Which crystal fits? A target density among crystals of the Cu3Au type

We search 11 crystals of the Cu3Au type for a density of 3.04 g/cm³, within 0.50 g/cm³. Each candidate needs its own calculation. These use LDA in VASP. Each candidate comes with a known mean atomic mass. Here are the values.

| candidate | mean atomic mass (u) |
|---|---|
| Ti3Nb | 59.1 |
| K3Na | 35.1 |
| ScAl3 | 31.5 |
| AuTc3 | 122.0 |
| ScIn3 | 97.4 |
| Cs3Pt | 148.5 |
| Pt3Ir | 194.4 |
| Ca3Mg | 36.1 |
| Ga3Se | 72.0 |
| Mg3Zr | 41.0 |
| ScGa3 | 63.5 |

For crystals of the Cu3Au type, earlier results link two properties. A higher mean atomic mass mostly comes with a higher density. We pick candidates with this in mind.

We start with AuTc3. The result is 14.21 g/cm³. This is too high. So we pick a crystal with a lower mean atomic mass: ScAl3, with 31.5 u. It gives 3.19 g/cm³. The result is close enough to the target. This crystal is the answer.